Finding the thickness of a film with (100) faces that sets the surface energy of Si3GeC2 (Imm2)

At which thickness of a film with (100) faces does the surface energy of Si3GeC2 (Imm2) reach 1.497 J/m², within 0.020 J/m²? PBEsol calculations in GPAW 26.7.0 are used to find out. Runs are available only at 4.8, 6.4, 8 and 9.6 Å.

The search starts at 8 Å, where the value is 1.607 J/m². Since the result lies above the target and the direction of change is not yet known, a second run follows at 4.8 Å: 1.822 J/m². Reversing direction, the run at 9.6 Å gives 1.510 J/m². The run at 9.6 Å gives 1.510 J/m², which meets the target. In total, three runs were needed.